Search over biaxial strain in the (100) plane for CdSnO3 (Cm), target minimum direct gap 0.15 eV within 0.01 eV, using PBE in CP2K. The settings are limited to -1, 0, +1 and +2 %.

At 0 % the result is 0.25 eV. The value is above target. One run does not show which way to go, so -1 % is tried next, giving 0.30 eV.

By a linear estimate the target lies at about +2.0 %. Next run at +2 %, the nearest setting: 0.15 eV. The target of 0.15 eV is met within tolerance, so the search stops here.